The aim is to find the strain along [100] under uniaxial stress at which the uniaxial stress of YRu2ReSi2 (Cmmm) reaches -2.6 GPa, within 0.5 GPa. This is determined from PBE calculations in VASP. Results can be obtained for -2, -1, +1 and +2 %, and for no setting in between or beyond.

The initial run is at -2 %. It gives -5.0 GPa. The last result is too low. Given that more stretching needs more tensile stress, the search moves to -1 %. This setting yields -2.5 GPa. The result lies close enough to the target of -2.6 GPa, so no further run is needed. The exact target of -2.6 GPa lies at about -1.04 % when interpolated between the runs.